### A screen of crystals of space group Pm by transverse speed of sound

Which of 10 crystals of space group Pm has a transverse speed of sound of 4.27 km/s, within 0.10 km/s? The transverse speed of sound was calculated for one candidate at a time with SevenNet-l3i5 in SevenNet 0.13.0.

The mean atomic mass is available for all candidates and is tabulated here.

| candidate | mean atomic mass (u) |
|---|---|
| Co2NiPd3Si3 | 64.45 |
| Si8Ge3C5 | 31.41 |
| Co5Pd3 | 76.74 |
| FeCoNi2B4 | 34.43 |
| ZnAl6SnN8 | 28.63 |
| Nb2WCN2 | 68.28 |
| Mg3PbTe2Se2 | 86.66 |
| ZnCd5Se5S | 87.86 |
| Al3GaPN3 | 27.96 |
| Ca2ZrSnO6 | 38.61 |

For crystals of space group Pm, earlier results indicate that the transverse speed of sound is mostly lower where the mean atomic mass is higher. The choice of candidates follows this tendency.

A first calculation on Mg3PbTe2Se2 yields 1.16 km/s. To raise the result, a candidate with a lower mean atomic mass is needed. Al3GaPN3, at 27.96 u, gives 4.22 km/s. This is the crystal that was looked for, and the search concludes after two runs.